Calculations with PBE in Quantum ESPRESSO show at which biaxial strain in the (001) plane the minimum direct gap of KAu3S2 (C2/m) comes to 1.16 eV, within 0.03 eV. The calculations can be done at -2.25, -1.5, -0.75 and 0 % only.

The search begins at 0 %, with a result of 1.31 eV. The search started from an extreme setting. That run gave a value that was too high. All remaining settings therefore lie on one side. The next choice was -1.5 %, which gave 1.21 eV. Drawing a straight line through the last two results gives about -2.25 %. The run at -2.25 %, the nearest setting, yields 1.08 eV. Two neighbouring settings, -2.25 % and -1.5 %, bracket the target of 1.16 eV. Their results both fall outside the tolerance. No other settings lie between them. The best is -1.5 %, with 1.21 eV. Interpolating in a straight line gives about -1.79 %.